The aim was a density of 4.15 g/cm³ for LaYAl2S6 (R32), with a tolerance of 0.01 g/cm³, reached by varying the biaxial strain in the (0001) plane. All runs were done in VASP at the PBEsol level. Runs were available for -2.4, -1.2, 0, +1.2 and +2.4 %, and only for these.

At 0 %, the starting point, the result was 4.04 g/cm³. It is known that stretching a crystal usually lowers its density. With the value too low, −1.2 % was chosen next and gave 4.10 g/cm³. A linear estimate from the last two runs put the target at about −2.2 %. The run was made at −2.4 %, the closest setting available, and gave 4.15 g/cm³. The target was reached at −2.4 %, with 4.15 g/cm³. The search took three runs.